### Matching a target electron affinity within films with (10-10) faces

A crystal is sought among 9 films with (10-10) faces whose electron affinity lies within 0.1 eV of 3.0 eV. The candidates are calculated in turn with PBE, run in GPAW with local orbitals. The band gap of each candidate is known from earlier calculations and is listed below.

| candidate | crystal structure | film | band gap (eV) |
|---|---|---|---|
| AlN(10-10) | P6_3/mmc | 8.6 Å | 1.8 |
| CdS(10-10) | wurtzite | 14.6 Å | 1.4 |
| AlAs(10-10) | wurtzite | 7.0 Å | 1.7 |
| SiC(10-10) | P6_3mc | 5.4 Å, H-capped | 3.3 |
| HgS(10-10) | wurtzite | 7.4 Å | 0.7 |
| MgZnO2(10-10) | R-3m | 4.4 Å | 0.9 |
| GaSb(10-10) | wurtzite | 7.6 Å | 0.6 |
| CdTe(10-10) | wurtzite | 8.1 Å | 1.4 |
| InP(10-10) | wurtzite | 14.5 Å | 0.9 |

For films with (10-10) faces, earlier results suggest that a larger band gap usually comes with a smaller electron affinity, so the choice follows that trend. We start with CdTe(10-10), which gives 3.9 eV. Since the value exceeds the target, we turn to a crystal with a larger band gap, AlN(10-10) (1.8 eV). Its result is 3.0 eV. This matches the target of 3.0 eV within the tolerance. The crystal sought has been found.